# Screening films that contain cadmium by electron affinity

Among 13 films that contain cadmium, we look for one with an electron affinity of 4.3 eV, within 0.1 eV. The electron affinity is calculated for one candidate at a time with PBEsol in GPAW. Previous calculations have established the mean nearest-neighbour distance of every candidate. These values are collected in the following table.

```
candidate         crystal structure                    film  mean nearest-neighbour distance (Å)
Cd2AsBr(11-20)                 P3m1                   4.4 Å                                2.551
HgCdTe2(11-20)                 P3m1                   4.6 Å                                2.726
CdPbTeSe(11-20)                P3m1                   4.6 Å                                2.685
CdS(10-10)                 wurtzite                  10.7 Å                                2.465
Zn2CdHgS4(010)                   Cm                   7.9 Å                                2.328
Cd4BiPCl2(11-20)                  –  9 Å, Bi at the surface                                2.549
Cd2HgSe2S(100)                 Imm2                   4.3 Å                                2.514
ZnCdSe2(010)                     Cm                   6.2 Å                                2.451
ZnCd2Te3(11-20)                P3m1                   4.5 Å                                2.647
CdGeN2(11-20)                  P3m1                   8.2 Å                                1.919
CdO(110)                zinc blende                   3.6 Å                                2.073
MnCdTeSe(11-20)                 R3m                   8.7 Å                                2.561
Cd2HgSeS2(11-20)               P3m1                   6.3 Å                                2.497
```

For films that contain cadmium, earlier results suggest a useful rule: where the mean nearest-neighbour distance is larger, the electron affinity is mostly smaller. This helps decide which candidate to try.

For CdGeN2(11-20), tried first, the electron affinity is 5.0 eV.

This is too high, so the next candidate should have a larger mean nearest-neighbour distance: Zn2CdHgS4(010), with 2.328 Å. It gives 4.2 eV.

With this, the target of 4.3 eV is met within the tolerance, and the search among the crystals is over.